## Selecting from crystals that contain oxygen by elastic constant C33

Among 11 crystals that contain oxygen, we seek one with an elastic constant C33 of 134 GPa ± 8 GPa, computing candidates in turn with SevenNet-0 using SevenNet. Previously calculated formation energies of the candidates are given below.

```
candidate   structure  formation energy (eV/atom)
BSbO4          P3_121                      -1.647
Zr2NbO6         P-3m1                      -2.970
Eu2SeO           R-3m                      -2.278
Ca3MgO4        P4/mmm                      -2.846
Hf2TiP2O       I4/mmm                      -1.536
LiTaNbAgO6         R3                      -2.250
ZrHf2NbO8         R3m                      -3.157
CeZnCuO4         I4mm                      -1.870
LaLu2BiO6       P-3m1                      -3.002
Sr2HfSnO6        P4/m                      -2.846
Mg2HfGeO6          R3                      -2.662
```

For crystals that contain oxygen, earlier results link a higher formation energy mostly to a lower elastic constant C33. This guides the selection.

Mg2HfGeO6 is tried first, with an elastic constant C33 of 216 GPa. To lower the result, the next candidate has a higher formation energy: LiTaNbAgO6 at -2.250 eV/atom, yielding 180 GPa. A linear estimate places the target near a formation energy of -1.724 eV/atom. The closest remaining candidate, BSbO4 at -1.647 eV/atom, yields 133 GPa. This is the crystal sought, found after three runs.